The target is a lattice parameter c of 13.863 Å for LiNbO3 (R3c), with a tolerance of 0.003 Å. The share of Li replaced by Cu is varied between runs, each calculated with HSE06 in the unnamed plane-wave code. At settings other than 0, 7.14, 12.5 and 25 %, no runs could be done.

At 0 %, the first calculation yields 13.845 Å.

At the outermost setting the first result falls short of the target. The remaining candidates all lie on one side of it, so 7.14 % follows, with the result 13.864 Å. Since this value satisfies the tolerance, the search terminates after two runs.